The task is to find the share of As replaced by Sb for which the volume per atom of GaAl3As4 (Amm2) equals 23.6 Å³, allowing 0.3 Å³. Runs are done with PET-OMat-S in UPET 0.3.1. Possible settings for the runs: 0, 25, 50, 75 and 100 % only.

Began at 25 % and got 25.3 Å³. Result above target, direction not yet known. A further run at 75 % gives 28.6 Å³.

Reversed direction after a step the wrong way. The run at 0 % gives 23.6 Å³. That meets the target of 23.6 Å³ within tolerance. No further runs needed.